Sought: the biaxial strain in the (001) plane that brings the mean nearest-neighbour distance of Ti4VCrC4 (C2/m) to 2.033 Å, within 0.001 Å. Each run uses GFN1-xTB in tblite 0.8.0. Only the settings -3.6, -2.4, -1.2 and 0 % are available for calculation, and no values in between can be run.

Starting at -3.6 %, the result is 2.019 Å. It is known that stretching a crystal usually moves its atoms apart. Because the current value is too low, the next run used -2.4 % and obtained 2.023 Å.

The last two runs, joined by a straight line, point to about +0.6 %. At 0 %, the nearest available setting, the result is 2.033 Å. This is within the tolerance. The search is complete after three runs.